On the pressure required for a given effective hole mass of YNbO4 (P-4m2)

At what pressure does the effective hole mass of YNbO4 (P-4m2) reach 1.363 mₑ, to within 0.006 mₑ? This question is addressed here by calculations with r2SCAN in VASP. The set of settings at which calculations were possible is limited to 0, 5, 10, 15 and 20 GPa.

Calculated at 15 GPa, the value is 1.341 mₑ. This falls below the target. A second calculation, at 10 GPa, is needed to determine the direction of change, and it gives 1.350 mₑ. A straight line through the last two results reaches the target at about 2.8 GPa. The nearest available setting is 5 GPa, which gives 1.364 mₑ. This value meets the target of 1.363 mₑ within the tolerance, so no further runs are required.